Calculations with rev-vdW-DF2, run in Quantum ESPRESSO 7.5, are used to find the pressure at which Ge2PbC (P3m1) has a lattice parameter c of 8.432 Å to within 0.010 Å. The choice of setting is confined to 0, 2, 4 and 6 GPa.

A first run at 0 GPa yields 8.538 Å. So far the value is too high. It is known that pressure usually shortens the lattice parameters. Accordingly, 4 GPa is tried next and gives 8.345 Å. From the last two runs, a linear estimate places the target at roughly 2.2 GPa. The run at 2 GPa, the nearest setting, yields 8.431 Å. The result is close enough to the target, and no further runs are needed.